For TiN (rock salt), we vary the strain along [111] under uniaxial stress until the Fermi velocity matches 7.209 ×10⁵ m/s within 0.007 ×10⁵ m/s. All runs use PBEsol in VASP. The available settings are limited to -2, -1, 0, +1 and +2 %.

Our starting point is +2 %, with a result of 7.148 ×10⁵ m/s. Since the first run starts from the edge of the range and gives too low a value, the search can only move one way. The run with 0 % follows and gives 7.272 ×10⁵ m/s. A straight line through the last two runs reaches the target at about +1.0 %. The nearest available setting is +1 %, which gives 7.212 ×10⁵ m/s. This lies within the tolerance of the target, and the search ends here.

The next table records the complete sequence of runs described in this section, in the order in which we made them.

| strain (%) | mean Fermi velocity (×10⁵ m/s) |
|---|---|
| 2 | 7.148 |
| 0 | 7.272 |
| 1 | 7.212 |